Exercise: which of 14 crystals of space group I-42m has a band gap of 5.60 eV, within 0.20 eV? The band gap is calculated one candidate at a time with HSE06@PBE in GPAW. Before the calculations, each structure was relaxed using PBE.

Each candidate's mean atomic mass, known in advance, is given below.

```
candidate	mean atomic mass (u)
Tl2CdGeTe4	138.0
Al4BiSb2As	79.4
ZnIn2Se4	87.3
AgIO4	49.8
BaSrHf2O6	67.8
NaAg2SbS4	61.1
YAl2BiO6	44.8
SrZr2PbO6	57.3
Zr3GeO8	39.5
Cs3NbO8	51.6
Rb3NbSe4	83.1
LaGa2BiO6	58.3
RbZr2InO6	47.9
LaYAl2O6	37.8
```

The choice is guided by a trend seen in earlier results for crystals of space group I-42m: a higher mean atomic mass mostly comes with a smaller band gap. Start with Al4BiSb2As. The result is 1.26 eV. The result falls short of the target. We therefore choose LaYAl2O6, whose mean atomic mass is lower (37.8 u), and obtain 5.43 eV. LaYAl2O6 meets the target with 5.43 eV. The search took two runs.